## Adjustment of the volume per atom of AlCo (CsCl type) by biaxial strain in the (111) plane

The following runs, performed with r2SCAN in the unnamed plane-wave code, seek the biaxial strain in the (111) plane that brings the volume per atom of AlCo (CsCl type) to 11.39 Å³, with a tolerance of 0.02 Å³. Calculations are available only at the following settings: 0, +0.75, +1.5 and +2.25 %.

At +1.5 %, the initial calculation yields 11.52 Å³. So far the result is too high. It is known that stretching a crystal usually gives it more volume. The search therefore moves to 0 %, which yields 11.25 Å³. The straight line defined by the last two runs meets the target at approximately +0.78 %. The next run is therefore made at +0.75 %, the nearest available setting, giving 11.38 Å³. The result is within the tolerance, so no further run is needed. In total, three runs were made.